Searching crystals of four elements for a set density

Among 10 crystals of four elements, the aim was a density of 6.40 g/cm³ to within 0.10 g/cm³. Each candidate was calculated in turn with r2SCAN+D4 in VASP. Each candidate's mean atomic mass, known beforehand, is listed here.

```
candidate    structure  mean atomic mass (u)
GaInTeSe            Pm                    98
Bi4Te4SeS         P2/m                   146
Sb2TeSeS            Pm                    96
Mg6SbPN2        P4/mmm                    33
AuSbPBr           P3m1                   107
Sb4Te2Se3S          Pm                   101
CsCaIBr2          Pmma                    92
Zn4CdSe2S3         R3m                    63
Hg3Bi2S2Cl8       C2/m                    91
Sb2TeSeS           R3m                    96
```

Among crystals of four elements, earlier results had shown that the density was mostly higher where the mean atomic mass was higher. We used this to pick candidates.

1. First, Sb2TeSeS (R3m) was calculated and gave 5.73 g/cm³.
2. The value fell short of the target, so we moved to a higher mean atomic mass and took AuSbPBr (107 u), which gave 6.90 g/cm³.
3. A linear estimate from the last two results gave a mean atomic mass of about 102 u. The closest remaining candidate was Sb4Te2Se3S (101 u), which gave 5.87 g/cm³.

The results from three runs and the search rule narrowed the mean atomic mass of the wanted crystal to between 101 u and 107 u. No untried candidate fell inside those bounds, so the search ended without a find. The closest value obtained was 6.90 g/cm³, for AuSbPBr.